Which of 14 crystals of four elements has a shear modulus of 27.23 GPa, within 5.00 GPa? To answer this, the shear modulus is computed for each candidate in turn, with PBEsol in VASP. Earlier calculations give the following values of mean nearest-neighbour distance for the candidates.

```
candidate	mean nearest-neighbour distance (Å)
LuAlGa2O6 (R3)	1.9414
MnCoIrSi (F-43m)	2.5090
ZnSiCS (P3m1)	2.0319
K2Be2BiAs (P-6m2)	2.7356
YMgNO (P4/mmm)	2.2502
SrLi2GeS4 (I-42m)	2.3814
Al3Ga2As4P (I-4m2)	2.4326
Ba2TiSnO6 (Fm-3m)	2.1598
MgZn2Cd3S6 (C2)	2.4094
AlGa3SbAs3 (Pmm2)	2.4763
CrMoCN (P-6m2)	2.0577
CdHgTeSe (Pmm2)	2.7021
TaMo2C2N (P-3m1)	2.1566
AlGa2InP4 (I-42m)	2.3830
```

Among crystals of four elements, earlier calculations indicate that those with a larger mean nearest-neighbour distance generally have a lower shear modulus, and the selection was made on this basis.

TaMo2C2N is calculated first and gives 147.84 GPa.

The value exceeds the target. The next candidate therefore has a larger mean nearest-neighbour distance: MnCoIrSi, at 2.5090 Å, which gives 87.85 GPa.

Since the result is too high, K2Be2BiAs is chosen next for its larger mean nearest-neighbour distance of 2.7356 Å. Its calculated value is 24.81 GPa.

Its value lies within the tolerance, and it is thus the crystal sought.